## Which of the crystals that contain gallium has the effective hole mass we want

To find, among 10 crystals that contain gallium, the one with an effective hole mass of 0.14 mₑ, within 0.02 mₑ, I calculated the candidates one by one using LDA in GPAW. Before these calculations, the structures were relaxed with HSE06. Each candidate's band gap was already available from earlier calculations, and the table below lists them.

| candidate | band gap (eV) |
|---|---|
| AlGa2As2P (Imm2) | 1.150 |
| ZnGaCuS3 (Cm) | 0.408 |
| GaBN2 (P-4m2) | 3.112 |
| GaAlAs2 (P3m1) | 0.719 |
| RbGaSbH (P3m1) | 0.517 |
| GaAlP2 (P3m1) | 1.457 |
| Al5Ga3As4P4 (Cm) | 0.392 |
| AlGa3In6P10 (C2) | 0.804 |
| GaSiO3 (P-31m) | 3.794 |
| AlGaTeS2 (P4_3) | 2.193 |

Earlier results for crystals that contain gallium show that those with a larger band gap mostly have a larger effective hole mass, and I used this to guide the choice. For GaAlP2, the first one I calculated, the result was 0.31 mₑ. That is too high, so next I took a crystal with a smaller band gap: AlGa2As2P, whose band gap is 1.150 eV. It gave 0.17 mₑ. On a straight line through the previous two points the target falls at a band gap of about 1.084 eV. Taking the nearest candidate left, AlGa3In6P10 (0.804 eV), gave 0.16 mₑ. This time the result was 0.16 mₑ for AlGa3In6P10, close enough to 0.14 mₑ, and three runs had been enough.